Screening crystals of space group I-4m2 by minimum direct gap

Among 10 crystals of space group I-4m2, which one reaches a minimum direct gap of 1.197 eV, within 0.100 eV? We calculate the minimum direct gap with r2SCAN in GPAW, candidate by candidate. Previous calculations already give one property for each candidate. That property is the mean nearest-neighbour distance. The table shows it.

```
candidate  mean nearest-neighbour distance (Å)
Lu2ScInN4                                 2.30
In3As2P                                   2.60
Zn2CdS3                                   2.37
AlGa2N3                                   1.93
AlIn2SbP2                                 2.53
Zn3Te2Se                                  2.56
AlGa2P3                                   2.37
SiGe4Sn                                   2.48
ZrBN2Cl                                   1.79
Zn3SeS2                                   2.35
```

Among crystals of space group I-4m2, a larger mean nearest-neighbour distance mostly goes with a smaller minimum direct gap. Earlier results show this. It guides which candidate to try next.

We calculate AlGa2P3 first. Its minimum direct gap is 2.120 eV. Above the target, so we move to a larger mean nearest-neighbour distance. Zn3Te2Se (2.56 Å) yields 1.630 eV. Too high. The next choice is In3As2P, whose mean nearest-neighbour distance is larger, at 2.60 Å. Its result is 0.375 eV. The search ends here without a match. From the results so far and the rule that guided the search, the wanted crystal should have a mean nearest-neighbour distance between 2.56 Å and 2.60 Å. None of the untried candidates has a mean nearest-neighbour distance in that range. The closest result was that of Zn3Te2Se, at 1.630 eV.